Calculations with PBE in Quantum ESPRESSO determine which share of In replaced by Ga brings the band gap of Al2In3As4P (Cm) to 0.45 eV, within 0.03 eV. Only the settings 0, 33.3, 66.7 and 100 % are accessible to the calculations.

A first calculation at 100 % gives 1.00 eV. The first run used the outermost setting and gave a value that is too high. Only settings on one side remain, so the next run uses 33.3 %. It gives 0.50 eV. Continuing in the same direction, the next run is at 0 %. It gives 0.43 eV. This meets the target of 0.45 eV within the tolerance, and the search is complete after three runs. Interpolation between the runs places an exact value of 0.45 eV at about 9.5 %.